TiSiGe (P2): reaching a set lattice parameter a by adjusting pressure

I am looking for the pressure at which the lattice parameter a of TiSiGe (P2) comes to 4.856 Å (within 0.009 Å), using PBE in VASP. I can only run calculations at the following settings: 0, 4, 8 and 12 GPa.

At 0 GPa I get 4.931 Å. The value so far was too high. Since pressure usually shortens the lattice parameters, I moved to 4 GPa, on the side this points to, and obtained 4.877 Å.

I kept going in the same direction, to 8 GPa, since the last step was not large enough. This gave 4.832 Å. Neither 4 GPa nor 8 GPa gives a result within the tolerance, although they are neighbouring settings and the target of 4.856 Å lies between their results. The nearest I can get is 4 GPa, with 4.877 Å. By a straight line between the two results, the target would be reached at about 5.9 GPa.